In this example we wanted to know at which pressure the lattice parameter c of AlN (wurtzite) reached 5.0219 Å, within 0.0030 Å. We answered this with PBE calculations in GPAW 26.7.0. We could only run calculations at 0, 1.5, 3, 4.5 and 6 GPa, so we limited the search to these settings.

We started at 0 GPa and got 5.0279 Å. We were too high at this stage. Since pressure usually shortens the lattice parameters, we moved to 3 GPa, on the side that should correct this. That run gave 4.9996 Å. We knew the target lay somewhere between 0 GPa and 3 GPa. So we ran 1.5 GPa, between those two settings, and obtained 5.0136 Å. Neither 0 GPa nor 1.5 GPa gave a result within the tolerance, although the target of 5.0219 Å fell between them, and no setting lay between these two. The best we could do was 0 GPa, at 5.0279 Å. Drawing a straight line between the two results, we estimated that the target would be reached at about 0.6 GPa.